Calculations with PBEsol, run in VASP 6.6.1, are used to find the biaxial strain in its plane that brings the mean nearest-neighbour distance of HfSnSe4 (single layer) to 2.669 Å, allowing 0.001 Å either way. Any answer has to come from a short list, since runs are available at -1, -0.5, 0, +0.5 and +1 % and nowhere in between.

At 0 %, the starting point, the result is 2.672 Å. At this point the value is too high. It is well established that stretching a crystal usually moves its atoms apart, so -0.5 % is the sensible next step. It gives 2.669 Å. That lies within the tolerance, and no further runs are needed.